The question is which pressure brings the Fermi velocity of W (bcc) to 8.355 ×10⁵ m/s, within 0.007 ×10⁵ m/s. It is answered by PBE calculations carried out with FLEUR MaX-R8.1. Structural relaxation had been carried out beforehand with PBEsol. Runs are available at 0, 2, 4 and 6 GPa and at no intermediate or further settings.

The first calculation is done at 0 GPa and gives 8.203 ×10⁵ m/s. The first run used a setting at one end of the available range, and the result was too low. Only settings on one side are therefore left, and 2 GPa was run next. It gave 8.253 ×10⁵ m/s. A linear estimate based on the last two runs gives 6.1 GPa. This is rounded to the nearest available setting, 6 GPa, which gives 8.351 ×10⁵ m/s. The result is within the tolerance, which ends the search. In total, three runs were needed.